Finding a crystal with a target ionisation energy among films with (010) faces

Out of 12 films with (010) faces, which one has an ionisation energy of 4.9 eV, to within 0.2 eV? I calculated the candidates one by one with r2SCAN in GPAW 26.7.0. For each candidate we already have the band gap from earlier calculations:

```
candidate        crystal structure              film  band gap (eV)
Sr2PdO3(010)                  Immm             7.9 Å            0.4
Si2N2O(010)                 Cmc2_1             5.5 Å            3.2
HfSiO4(010)                   Cmmm             6.6 Å            2.7
PbSO3(010)                  P2_1/m            10.8 Å            3.4
NaMoO3F(010)                P2_1/m             7.4 Å            3.5
Al6SbAs3P2(010)                 Cm            12.1 Å            1.8
Al2GaSb2As(010)               Imm2            12.7 Å            0.8
SiGe3(010)                    Imm2  13.1 Å, H-capped            0.7
AlGaS3(010)                     Cc             9.6 Å            2.4
Al2AsN(010)                     Cm             5.4 Å            1.5
Al3InN4(010)                    Cm             8.0 Å            2.0
CaF2(010)                   Pmc2_1             4.2 Å            6.6
```

For films with (010) faces, earlier results show that those with a larger band gap mostly have a higher ionisation energy. That helps decide which candidate to try next.

For the first calculation I took Si2N2O(010). The result is 6.6 eV. Too high, so the next choice is Al2AsN(010), whose band gap is smaller at 1.5 eV. The result is 4.9 eV. This crystal matches the target within tolerance, which ends the search.